The task is to find, among 10 crystals that contain mercury, a crystal with a mean nearest-neighbour distance of 3.0246 Å. The tolerance is 0.0300 Å. The calculations use PBEsol in VASP, one candidate at a time.

Before the search, the mean atomic mass is known for all candidates. Here are the values.

| candidate | structure | mean atomic mass (u) |
|---|---|---|
| Hg2PF | R3m | 112.8 |
| NbHg6 | Fm-3m | 185.2 |
| Ta2Hg2O7 | Fd-3m | 79.6 |
| HgPbAsBr | R3m | 140.7 |
| GaCuHg2S4 | I-42m | 82.8 |
| Hg5Te4Se | Cm | 159.2 |
| Ag2HgSnTe4 | Amm2 | 130.7 |
| ZnCdHg2S4 | Amm2 | 88.4 |
| ZnCd2HgS4 | Cm | 77.4 |
| HgGeH6 | Fm-3m | 34.9 |

Earlier results for crystals that contain mercury show a pattern. Those with a higher mean atomic mass mostly have a larger mean nearest-neighbour distance. This guides our choice among them.

The search begins with HgPbAsBr, which gives 2.6609 Å. The value is too low. We therefore choose a crystal with a higher mean atomic mass. That crystal is NbHg6, with 185.2 u. It gives 3.0302 Å. The value meets the target of 3.0246 Å. The search ends with this crystal.